Sc2GeTe3Se (Imm2): pressure required for a target lattice parameter a

The task is to find the pressure that brings the lattice parameter a of Sc2GeTe3Se (Imm2) to 5.786 Å, within 0.003 Å, with PBE calculations in VASP. Runs could be performed at 0, 0.5, 1 and 1.5 GPa and at no other settings.

Starting at 1.5 GPa, the result is 5.752 Å.

The value so far is too low. Since pressure usually shortens the lattice parameters, the next setting is 0.5 GPa, which gives 5.786 Å. The search thus ends after two runs, the target of 5.786 Å being met within the tolerance.